I searched 10 crystals that contain oxygen for a volume per atom of 13.68 Å³, allowing 0.20 Å³. The calculations were made with PBE in the unnamed plane-wave code, one candidate after another. Each candidate's mean atomic mass, known in advance, is given below:

\begin{tabular}{lrr}
\hline
candidate & structure & mean atomic mass (u) \\
\hline
LuTaO4 & P1 & 69.99 \\
YCoO3 & P6\_3/mmc & 39.17 \\
PbSeO3 & P2\_1/m & 66.83 \\
Na2Nb2Te3O3 & R3m & 66.26 \\
Ba2HfTiO6 & Fm-3m & 59.70 \\
ZnIn2PbO6 & P-6m2 & 59.82 \\
ZrO2 & C2/m & 41.07 \\
BaTi2PbO6 & Imm2 & 53.63 \\
VMnCrAlO6 & R3 & 28.09 \\
CdRh2O4 & spinel & 54.60 \\
\hline
\end{tabular}

Among crystals that contain oxygen, a higher mean atomic mass has mostly gone together with a larger volume per atom in earlier results, and this guided the search. The search began with PbSeO3, which gave 16.90 Å³. That is too high, so I took a crystal with a lower mean atomic mass next: BaTi2PbO6, with a mean atomic mass of 53.63 u. It gave 13.27 Å³. A linear estimate from the last two results gives a mean atomic mass of about 55.12 u. The closest remaining candidate is CdRh2O4, with 54.60 u, which gave 12.51 Å³. This went against the rule of thumb: with CdRh2O4, the value moved further from the target. Evidently the mean atomic mass is not the only factor, and I continued. As the value was too low, I moved to Ba2HfTiO6, whose mean atomic mass of 59.70 u is higher. It gave 13.88 Å³. The search can stop here, as this crystal matches the target value, 13.68 Å³.